Searching among crystals of space group P2_1/c for a chosen minimum direct gap

The search here runs through 11 crystals of space group P2_1/c, looking for a minimum direct gap of 0.891 eV within 0.100 eV. Each candidate is calculated in turn with LDA, using CP2K. Structural relaxation was done beforehand, with PBEsol. Known values of mean atomic mass for all candidates are collected below.

| candidate | mean atomic mass (u) |
|---|---|
| CsHSO4 | 32.85 |
| ZnGeN2 | 41.51 |
| La2ScInO6 | 53.36 |
| La2CdSnO6 | 60.49 |
| CsInTe3 | 126.11 |
| ZrO2 | 41.07 |
| CaMgO4 | 21.40 |
| FeAsS | 54.28 |
| TiSnPb2O6 | 67.70 |
| K5SnAs3 | 59.89 |
| Sn2P2O7 | 37.40 |

Guided by earlier results for crystals of space group P2_1/c, the search relies on the finding that those with a higher mean atomic mass mostly show a smaller minimum direct gap. Starting with La2ScInO6, the calculation gives 3.586 eV. Above the target, then. Next in line is CsInTe3, chosen for its higher mean atomic mass of 126.11 u, and it gives 0.949 eV. This crystal fits, and the search ends here.